We determine the biaxial strain in the (0001) plane at which the in-plane stress of Al2GaAs3 (P3m1) reaches -4.490 GPa within 0.400 GPa, using r2SCAN calculations in GPAW 26.7.0. Calculations are available only at the following settings: -2.4, -1.2, +1.2 and +2.4 %.

An initial run at +1.2 % gives 1.988 GPa.

The result so far is too high. Given that more stretching needs more tensile stress, -1.2 % is chosen next and yields -2.168 GPa.

Taking the last two results as linear gives about -2.5 % for the target. The nearest available setting is -2.4 %, with -4.517 GPa.

The target of -4.490 GPa is thus reached within tolerance after three runs.